For Ta5NbC2N4 (Cm), the strain along [001] under uniaxial stress is varied until the calculated volume per atom equals 11.755 Å³ within 0.010 Å³. All runs use r2SCAN in VASP 6.6.1. Calculations are available only at the settings -1.5, 0, +1.5 and +3 %.

A first calculation at 0 % gives a value of 11.668 Å³. The value so far is too low. Since stretching a crystal usually gives it more volume, the next run used +3 %, which gave 11.845 Å³. The last two results, joined by a straight line, point to about +1.5 %. Since the nearest available setting is +1.5 %, the next run is made there. It gives 11.755 Å³. This is close enough to the target of 11.755 Å³, and the search stops.